### Finding the shear strain between [11-20] and [1-100] that gives KNbO3 (R3m) a chosen minimum direct gap

We seek the shear strain between [11-20] and [1-100] at which KNbO3 (R3m) has a minimum direct gap of 2.77 eV, to within 0.01 eV, and we use optB86b-vdW in VASP 6.6.1 to find it. We can run the calculation only at 0, +1.5, +3 and +4.5 %.

We start the search at 0 %, which gives 2.82 eV. With the first run at the outermost setting and its value too high, all remaining settings lie on a single side. The calculation therefore continues with +3 %, which yields 2.63 eV. The target lies between the results at 0 % and at +3 %, so we run next at +1.5 %, between the two. It gives 2.76 eV. This lies within the tolerance, and the search ends after three runs.